This search runs through 11 crystals that contain hafnium, one calculation at a time, until one has a maximum atomic spin moment of 3.11 μB, within 0.10 μB. All calculations use PBE+U in VASP.

The starting point is the volume per atom of each candidate, which earlier calculations have already supplied:

| candidate | volume per atom (Å³) |
|---|---|
| Y4Hf3MnO14 (R-3m) | 12.7 |
| CsHfCoO4 (Imm2) | 21.5 |
| Gd4HfSb9 (P4/n) | 28.5 |
| LiHf2NiF11 (C2/m) | 13.6 |
| NaHf2FeF11 (C2/m) | 14.7 |
| HfMnO3 (Pnma) | 12.0 |
| Hf2MnAgF11 (C2/m) | 15.6 |
| Sr4HfCr3O12 (Cmmm) | 12.3 |
| Hf2FeO5 (Cmcm) | 13.7 |
| HfNb2NiO8 (P2) | 11.9 |
| HfMnHgF7 (Cmcm) | 15.2 |

Earlier results for crystals that contain hafnium show that those with a larger volume per atom mostly have a larger maximum atomic spin moment as well. This trend guides the choice among the candidates. The first candidate is Hf2FeO5, whose maximum atomic spin moment comes out at 3.75 μB. Too high, so we move to a smaller volume per atom. The choice is HfNb2NiO8, whose volume per atom is 11.9 Å³, and its result is 1.80 μB. A linear estimate from the two latest results suggests a volume per atom of roughly 13.1 Å³. Among those not yet tried, Y4Hf3MnO14 is nearest, with 12.7 Å³. Its result is 3.15 μB. This result is within the tolerance, and so this crystal is the answer to the search.